**MgSe2O5 (C2/c): finding the strain along [001] under uniaxial stress that gives the wanted density**

I wanted the strain along [001] under uniaxial stress at which MgSe2O5 (C2/c) has a density of 4.01 g/cm³, to within 0.01 g/cm³. To find it, I ran PET-OMat-S+D3(BJ) in UPET 0.3.1. Runs are possible at -2.4, -1.2, 0, +1.2 and +2.4 % and at no other settings.

The first run, at 0 %, gives 4.05 g/cm³.

The result so far is too high. Since stretching a crystal usually lowers its density, I moved to +1.2 %, which gives 4.02 g/cm³.

That is close enough to 4.01 g/cm³, so I ended the search here.